Finding the strain along [1-100] under uniaxial stress that gives Li2TaNbO6 (R3) a chosen volume per atom

The question here is at which strain along [1-100] under uniaxial stress the volume per atom of Li2TaNbO6 (R3) comes to 10.561 Å³, to within 0.007 Å³. Calculations with PBEsol in VASP 6.6.1 are used to find it. The settings open to us are limited to 0, +0.8, +1.6 and +2.4 %, so only these can be considered.

The first run, at 0 %, gives 10.511 Å³. The result is too low. Physics helps with the next choice here: stretching a crystal usually gives it more volume. Following this, we move to +0.8 %, which gives 10.561 Å³. This value is close enough to the target, so the search is finished.